### Locating a chosen maximum zone-centre phonon frequency without LO shift among crystals that contain germanium

Among 14 crystals that contain germanium, we seek one with a maximum zone-centre phonon frequency without LO shift of 731 cm⁻¹ within 30 cm⁻¹. The calculations use MACE-MPA-0 as implemented in MACE, one candidate at a time.

Previous calculations provide the mean nearest-neighbour distance for all candidates. The table below collects them.

```
candidate	structure	mean nearest-neighbour distance (Å)
Hf4Ni7Ge6	Im-3m	2.5321
HfCo6Si3Ge3	P-6m2	2.3996
NbWSi3Ge	Cm	2.6463
PdRuGe	P4/nmm	2.4644
Ni7Si2Ge2	P3m1	2.3362
HfSi2GeN4O2	P1	1.7240
ScTaGe2O6	Pmm2	1.9558
Hf4GeSn3	P-43m	2.6880
Cd2GeO4	I-42d	1.9137
CoIr5Si2Ge	Pm	2.3656
VCo3Si3Ge	R3	2.3396
MnCdGeO4	Imma	2.0046
LiFe6SiGe3	R3m	2.4347
ZrSi2GeN4O2	P1	1.7267
```

In earlier results for crystals that contain germanium, a larger mean nearest-neighbour distance usually accompanies a lower maximum zone-centre phonon frequency without LO shift. Candidates are chosen with this in mind. LiFe6SiGe3 is calculated first. The result is 462 cm⁻¹. The result is too low. We therefore pick a crystal with a smaller mean nearest-neighbour distance: MnCdGeO4, at 2.0046 Å. It gives 577 cm⁻¹. Since the value is below the target, we try ZrSi2GeN4O2, with a smaller mean nearest-neighbour distance of 1.7267 Å. This gives 887 cm⁻¹. By a linear estimate, the target corresponds to a mean nearest-neighbour distance of about 1.8665 Å. Cd2GeO4, at 1.9137 Å, is the nearest remaining choice. It yields 688 cm⁻¹. The search ends without a match. The results so far and the search rule place the wanted crystal at a mean nearest-neighbour distance between 1.7267 Å and 1.9137 Å. No untried candidate has a mean nearest-neighbour distance in that range. The closest result was that of Cd2GeO4, at 688 cm⁻¹.